# Finding the biaxial strain in the (11-20) plane for a target volume per atom in TaCu3Se3S (R3m)

This run series determines the biaxial strain in the (11-20) plane at which the volume per atom of TaCu3Se3S (R3m) reaches 21.91 Å³, within 0.02 Å³. Each run is a PBEsol calculation in VASP 6.6.1. Only the settings 0, +0.5, +1 and +1.5 % are available for runs.

At 0 %, the first run gives 21.48 Å³. The current value is too low. It is known that stretching a crystal usually gives it more volume. The search therefore moves to +1 %, which gives 21.77 Å³.

The last two results define a straight line. This line meets the target at about +1.48 %. The next run uses the nearest setting, +1.5 %, and gives 21.92 Å³. The result matches the target of 21.91 Å³ within the tolerance. No further runs are needed.

The table that follows gives all runs in the sequence in which they were carried out.

| strain (%) | volume per atom (Å³) |
|---|---|
| 0 | 21.48 |
| 1 | 21.77 |
| 1.5 | 21.92 |